Matching a wanted ionisation energy with one of the films with (11-20) faces

Suppose we need an ionisation energy of 4.81 eV, within 0.06 eV, and have 11 films with (11-20) faces to choose from. Using LDA in CP2K, we calculate the ionisation energy of one candidate after another. The crystal structures were relaxed beforehand with another method, PBE.

We start from the band gap values of the candidates, which come from earlier calculations:

```
candidate	crystal structure	film	band gap (eV)
InAgS2(11-20)	R-3m	7.6 Å	2.4
Zn3CdO4(11-20)	P3m1	5.0 Å	1.3
AlIn2AsP2(11-20)	P3m1	4.2 Å	1.9
Si3C(11-20)	P3m1	6.8 Å	0.2
In5Sb2As2P(11-20)	R3m	6.7 Å	0.5
MgSiN2(11-20)	P3m1	4.7 Å	1.5
MgZn3SeS3(11-20)	R3m	3.9 Å	2.9
Al3Ga2As5(11-20)	R3m	8.1 Å	1.1
MgZnSeS(11-20)	P3m1	12.1 Å	2.1
Al2TeC(11-20)	–	7 Å, Te at the surface	0.7
Al2Ga3Sb3As2(11-20)	R3m	4.3 Å	1.3
```

For films with (11-20) faces, earlier results suggest that the ionisation energy is mostly higher when the band gap is larger. We let this guide the search.

1. The calculation for AlIn2AsP2(11-20), the first candidate, gives 5.70 eV.
2. The result is above the target, so we move to a smaller band gap. The crystal In5Sb2As2P(11-20), at 0.5 eV, gives 5.02 eV.
3. Too high. We pick a crystal with a smaller band gap, Si3C(11-20) (0.2 eV), and get 4.79 eV.

That is close enough to the target of 4.81 eV, so this crystal is the answer.